This search looks among 13 crystals that contain sulfur for one whose density equals 6.776 g/cm³, within 0.100 g/cm³. Candidates are calculated one after the other with PBEsol in VASP.

For all candidates, the mean atomic mass is available before the search begins. The values are as follows.

| candidate | structure | mean atomic mass (u) |
|---|---|---|
| Sn2SeS | Pmm2 | 87 |
| CdAg2SiS4 | I-42m | 61 |
| BaGeSO2 | P4/mmm | 55 |
| SnSO | P2_13 | 56 |
| MgMnCd2S4 | Pm | 54 |
| AlS | Pnnm | 30 |
| Ge2SeSO6 | Pm | 35 |
| Li2CdSnS4 | Pmn2_1 | 47 |
| Zn3Hg3Te5S | P3m1 | 122 |
| K4Li4Se3S | I4mm | 38 |
| Mg3Zn2S5 | C2/m | 36 |
| Cd2PbS3 | I-4m2 | 88 |
| FeSeS | Pmn2_1 | 56 |

Previous results for crystals that contain sulfur point to a common trend, in which candidates with a higher mean atomic mass mostly have a higher density. This trend is used to pick the next candidate. Starting with Li2CdSnS4, the calculated density is 3.464 g/cm³. The last result falls short of the target, so Zn3Hg3Te5S is calculated next, with a higher mean atomic mass of 122 u. It gives 6.841 g/cm³. This value matches 6.776 g/cm³ within the tolerance, so this crystal is the one that was looked for.